## Selecting from crystals of space group Cm by band gap

This search covers 12 crystals of space group Cm, and the aim is a band gap of 0.798 eV within 0.080 eV. Candidates are calculated one by one with LDA in GPAW. Each candidate's formation energy, known from earlier calculations, appears in the following table.

```
candidate     formation energy (eV/atom)
Si7Ge8C                            0.128
MgZnO2                            −2.318
Ba2Mg4Bi3As                       −0.734
Zn6Te3SeS2                        −0.570
Ni3Sn2Sb2                         −0.270
AlGa3In2As6                       −0.289
MgZn2S3                           −1.099
WMoSe3S                           −0.775
ZnCd3Te4                          −0.364
GaInSb2                           −0.106
TaWMoAs2P                         −0.435
Ge2Pb2Te3Se3                      −0.147
```

Among crystals of space group Cm, a higher formation energy has mostly gone with a smaller band gap in earlier results. The choice of candidates follows this trend. For MgZn2S3, the first candidate, the band gap comes out as 2.325 eV. The value lies above the target, so the search turns to a higher formation energy and takes Si7Ge8C, at 0.128 eV/atom. This gives 0.000 eV. Drawing a straight line through the two latest results gives a formation energy of about −0.293 eV/atom. Among the remaining crystals, AlGa3In2As6 (−0.289 eV/atom) is nearest, with a result of 0.233 eV. Too low. Next comes Ba2Mg4Bi3As, whose formation energy is lower, at −0.734 eV/atom, and its result is 0.552 eV. This is too low, so a crystal with a lower formation energy is next: WMoSe3S, with −0.775 eV/atom. It gives 0.745 eV. This crystal is the one the search was looking for, found after five runs.